At which biaxial strain in the (001) plane does the in-plane stress of CrWN2 (Pmm2) reach 6.5 GPa, within 1.0 GPa? Calculations with r2SCAN in VASP answer this. Runs are available only at -1.6, -0.8, +0.8 and +1.6 %.

The search starts at −0.8 %, which gives −7.1 GPa.

It is known that more stretching needs more tensile stress. The value so far being too low, +1.6 % was chosen next and gave 13.0 GPa.

By a straight line through the two latest values, the target lies at about +0.82 %. At +0.8 %, the nearest setting, the result is 6.7 GPa.

This meets the target of 6.5 GPa within the tolerance, and the search stops after three runs.

The table below lists all runs described above, in the order in which they were made.

| strain (%) | in-plane stress (GPa) |
|---|---|
| −0.8 | −7.1 |
| 1.6 | 13.0 |
| 0.8 | 6.7 |